The aim was to find, among 15 crystals of four elements, a crystal whose minimum direct gap equals 2.338 eV to within 0.100 eV. Each candidate was calculated in turn using LDA in GPAW. The crystal structures used in these calculations had previously been relaxed with PBEsol.

Below, the candidates are listed together with their previously known mean atomic mass.

```
candidate           mean atomic mass (u)
KLiNb2O6 (R32)                      32.8
AlGaB2N4 (Amm2)                     21.8
MgPbTeSe (R3m)                     109.5
TiSnPb2O6 (P4mm)                    67.7
HfTi2Pb3O9 (Cm)                     69.3
Ba2ZrGeO6 (Fm-3m)                   53.5
GaBSbP (P3m1)                       58.3
Sc3GaInN5 (Cm)                      38.9
Al2GaIn2As5 (C2)                    72.8
ZrWMoO8 (Cm)                        45.4
RbLiTa2O6 (P4/mmm)                  55.0
Sr2ZrTiO6 (Fm-3m)                   41.0
ZnHgSeS (P3m1)                      94.3
Zr2HfTiO8 (C222)                    44.7
Sn2Pb4P2O13 (Imm2)                  63.6
```

In previous work on crystals of four elements, crystals with a higher mean atomic mass were found for the most part to have a smaller minimum direct gap. This observation informed the order in which candidates were examined.

AlGaB2N4 was calculated first, with a minimum direct gap of 3.165 eV.

With the result above the target, the search moved to Sr2ZrTiO6, whose mean atomic mass is higher at 41.0 u, and obtained 2.407 eV.

This crystal thus satisfies the target of 2.338 eV and concludes the search.